The maximum atomic spin moment of MnGaGe (P4/nmm) is to be brought to 2.677 μB, within 0.020 μB, by choosing the thickness of a film with (100) faces. Calculations use PBE in GPAW 26.7.0. Only the settings 3.9, 5.9, 7.9 and 9.9 Å are available for calculation.

The search starts at 7.9 Å, which gives 2.749 μB. This value is too high. One run does not show which way to move, so a second run is made at 9.9 Å. It gives 2.664 μB. This result matches the target of 2.677 μB within the tolerance. The search ends here, after two runs.